At which share of Si replaced by Hf does the volume per atom of Si3GeO8 (C2/m) come to 8.08 Å³, within 0.20 Å³? We answer this with calculations using PBEsol in Quantum ESPRESSO. Only the settings 0, 33.3, 66.7 and 100 % were available for the calculations.

Our first run is at 33.3 %, and it comes out at 9.24 Å³. This is too high, but a single point does not show the direction, so we make a second run at 66.7 %. The result is 10.34 Å³. The step went in the wrong direction. We turn around and run at 0 %, which gives 8.19 Å³. That is close enough to the target of 8.08 Å³, and the search stops after three runs.